Screening single layers for a target ionisation energy

The question addressed is which of 11 single layers reaches an ionisation energy of 6.276 eV, within 0.060 eV. The ionisation energy is obtained candidate by candidate from HSE06 calculations in VASP. The crystal structures used in these calculations had previously been relaxed with PBEsol.

The candidates and their band gap, as known from earlier calculations, are given in the table below.

| candidate | band gap (eV) |
|---|---|
| AlN | 4.04 |
| Zr2HfSe6 | 1.10 |
| CuSbBr4 | 1.92 |
| CdNi2Br6 | 3.52 |
| Na2ReBr6 | 2.89 |
| BN | 5.62 |
| CrGaS2I2 | 1.59 |
| GaN | 3.58 |
| Zr3TiSe8 | 0.61 |
| InClO | 4.26 |
| As2S3 | 2.85 |

In earlier results for single layers, the crystals with a larger band gap mostly also have a higher ionisation energy. The search makes use of this. The first candidate is CuSbBr4, with a calculated ionisation energy of 5.949 eV. The value is below the target. A larger band gap is therefore sought, and As2S3 (2.85 eV) is calculated next, giving 6.264 eV. It is thus the crystal that was sought, and the search ends here.